The objective was a formation energy of -0.622 eV/atom, within 0.050 eV/atom, from one of 11 crystals of space group Cm. Candidates were calculated one after another in VASP with PBEsol. Earlier calculations had given the following values of volume per atom for the candidates.

```
candidate      volume per atom (Å³)
FeCo2Pd3                     12.834
Zn2CdHgTe4                   30.987
AlB6P3N4                      8.626
Zn4Be2TeSe3S2                20.288
Sc3AlGa3N7                   10.127
Al4GaSb5                     29.195
ScGa5N6                      11.828
GaBiO3                       12.926
Si7Pb9                       30.736
Al3Ga2InAs2P4                21.922
CdNiTe2                      27.309
```

Earlier results for crystals of space group Cm showed that those with a larger volume per atom mostly had a higher formation energy. This trend was used to choose the next candidate.

A first calculation for Si7Pb9 returned 0.438 eV/atom. To bring the value down, a smaller volume per atom was needed. GaBiO3, at 12.926 Å³, was calculated and returned -1.627 eV/atom. By linear estimate, the target corresponded to a volume per atom of about 21.594 Å³. Al3Ga2InAs2P4 was the closest remaining match at 21.922 Å³ and gave -0.401 eV/atom. A straight line through the last two results put the target at a volume per atom of about 20.300 Å³. Of the remaining candidates, Zn4Be2TeSe3S2 came nearest (20.288 Å³) and gave -0.655 eV/atom. This crystal matched the requirement, and the search ended after four runs.